We look for the biaxial strain in the (100) plane that brings the in-plane stress of Ni2SiGe (P2_1/m) to 3.83 GPa (tolerance 0.30 GPa), calculating with PBEsol in Quantum ESPRESSO. Runs are restricted to -1.6, -0.8, +0.8 and +1.6 %, and no other settings can be requested.

We start at -0.8 % and obtain -1.45 GPa. More stretching needs more tensile stress. With the value so far too low, the search continues at +1.6 %, which yields 3.97 GPa. That is close enough to the target of 3.83 GPa, and no further runs are needed.